We look among 11 crystals that contain zirconium for one with a maximum zone-centre phonon frequency without LO shift of 532.78 cm⁻¹, within 20.00 cm⁻¹. The maximum zone-centre phonon frequency without LO shift is calculated with PET-MAD-S 1.6 in UPET 0.3.1, one candidate after another.

The table below lists the bulk modulus of each candidate, as known from earlier calculations.

| candidate | structure | bulk modulus (GPa) |
|---|---|---|
| ZrTaSi2 | Pmmm | 127.8 |
| Zr2Mo2C3N | R-3m | 263.3 |
| ZrAl | P4/mmm | 104.4 |
| ZrTi2WSi8 | Amm2 | 140.1 |
| CaZrGa2Pb2 | Amm2 | 51.6 |
| Zr6CN5 | P-3m1 | 212.2 |
| Zr4HfV2N7 | Cm | 224.5 |
| CaZrAg2Pb2 | P-62m | 68.4 |
| Zr2VCN2 | P3m1 | 230.6 |
| ZrNb2CN2 | I4/mmm | 239.6 |
| Zr2SeC | R-3m | 144.2 |

Earlier results for crystals that contain zirconium show that those with a higher bulk modulus mostly have a higher maximum zone-centre phonon frequency without LO shift. We use this to guide the choice among the candidates.

We begin with ZrTi2WSi8, whose maximum zone-centre phonon frequency without LO shift comes out at 459.35 cm⁻¹. We are below the target, so a crystal with a higher bulk modulus comes next. For Zr2SeC, with 144.2 GPa, the value is 545.93 cm⁻¹. This value lies within the tolerance of the target, so this crystal is the one we were looking for.